The question for CuScO2 (R-3m) is at which pressure its maximum zone-centre phonon frequency without LO shift reaches 709 cm⁻¹, within 2 cm⁻¹. We are answering it with PBEsol calculations in VASP. For now, the set of settings we can run is limited to 0, 1.5, 3, 4.5 and 6 GPa.

Starting from 4.5 GPa, we get 717 cm⁻¹. That is too high, and one run doesn't tell us which way to go, so we tried 6 GPa next. It gives 724 cm⁻¹. Following a straight line through the last two runs, the target should be near 2.8 GPa. At 3 GPa, the nearest setting available, we get 709 cm⁻¹. That is within the tolerance, so the search ends here after three runs.